Task: find which of 14 crystals of space group P-43m has a band gap of 2.792 eV, within 0.100 eV. Band gap is calculated one candidate at a time with r2SCAN+D3(BJ) in VASP. Before the calculations, each structure was relaxed with PBEsol.

The candidates, with their known mean atomic mass:

| candidate | mean atomic mass (u) |
|---|---|
| CdHg3Te4 | 153 |
| Mg3ZnTe4 | 81 |
| GaIn3P4 | 67 |
| Cd3HgTe4 | 131 |
| GaIn3As4 | 89 |
| MgZn3Te4 | 91 |
| Ga3SbN4 | 48 |
| GaAl3As4 | 56 |
| Zn3HgS4 | 66 |
| Al3GaBi4 | 123 |
| Ga3InN4 | 48 |
| ZnHg3S4 | 99 |
| Ga3AlN4 | 37 |
| InB3N4 | 25 |

Earlier results for crystals of space group P-43m show that those with a higher mean atomic mass mostly have a smaller band gap. This guides the choice of the next candidate.

Candidate one, Ga3InN4, yields 1.385 eV.

The value is too low. InB3N4, whose mean atomic mass is lower at 25 u, gives 3.881 eV.

Linear estimate: mean atomic mass near 35 u. The nearest remaining candidate, Ga3AlN4 at 37 u, gives 2.811 eV.

The target is met within the tolerance, and this crystal ends the search.